We look for the pressure that gives Cu3N (Pm-3m) a density of 6.70 g/cm³, within 0.06 g/cm³. Each run is a PBE calculation in the unnamed plane-wave code. Runs were possible at a fixed set of settings only. These were -2, -1, 0, 0.9, 9, 15, 22.5 and 30 GPa.

At 0 GPa, the calculation gives 6.06 g/cm³.

The current value is too low. Here the physics helps, since pressure raises the density. The next setting is therefore 15 GPa. It gives 6.71 g/cm³. This is close enough to the target of 6.70 g/cm³. The search stops after two runs.